# Search among crystals of space group Pm for a target density

Which of 8 crystals of space group Pm has a density of 4.060 g/cm³, within 0.200 g/cm³? The density is calculated for one candidate at a time, with SevenNet-0 in SevenNet.

The mean atomic mass of each candidate is already known and is listed below.

```
candidate     mean atomic mass (u)
Mg2ZnCdTeSO2                  52.3
Be7HgTe8                      80.3
Si4GeSnN8                     29.7
Ta4NbWCN5                     90.2
ZnPt3SO5                      76.3
HfSi5N8                       30.8
In2NiCuAgPd3                  97.4
TaNbBi2O8                     68.3
```

A trend known from earlier results for crystals of space group Pm was used: a higher mean atomic mass mostly goes with a higher density.

For the first candidate, HfSi5N8, a value of 4.391 g/cm³ is found. The last value lies above the target. Moving to a lower mean atomic mass, Si4GeSnN8 (29.7 u) is calculated, and 4.148 g/cm³ is obtained. The target of 4.060 g/cm³ is matched within the tolerance by this crystal, and the search was closed after two runs.